Among 10 crystals that contain titanium, one is sought with a formation energy of −2.39 eV/atom, within 0.10 eV/atom. Since each formation energy must be calculated with LDA in VASP, the candidates are taken one by one.

The table below lists the mean nearest-neighbour distance of every candidate, taken from earlier calculations.

```
candidate      structure  mean nearest-neighbour distance (Å)
TiMoSi2           P2_1/m                               2.4922
Ti3InN4            Pm-3m                               2.1530
TiAl4Cu           I4/mmm                               2.5989
TiNbMn3Fe         Cmc2_1                               2.4116
ZrTi2C3             Immm                               2.1642
Sr2ZrTiO6           Amm2                               2.0492
Hf4TiSi2SnO16      P-4m2                               1.7968
Sr2HfTiO6           Amm2                               2.0585
Ti2SnPb3O9          Cmmm                               2.0747
TiNi2PdGe4            Pm                               2.4134
```

For crystals that contain titanium, earlier results indicate that a larger mean nearest-neighbour distance mostly goes with a higher formation energy, and the choice of candidates is guided by this.

Starting with Sr2ZrTiO6, the formation energy is found to be −3.61 eV/atom.

The result falls short of the target. The next candidate therefore has a larger mean nearest-neighbour distance: ZrTi2C3 (2.1642 Å), which gives −0.85 eV/atom.

According to a straight line through the last two points, the target lies at a mean nearest-neighbour distance of about 2.1000 Å. The remaining candidate closest to this is Ti2SnPb3O9 (2.0747 Å), giving −2.35 eV/atom.

Since this is within the tolerance, this crystal is the one that was looked for.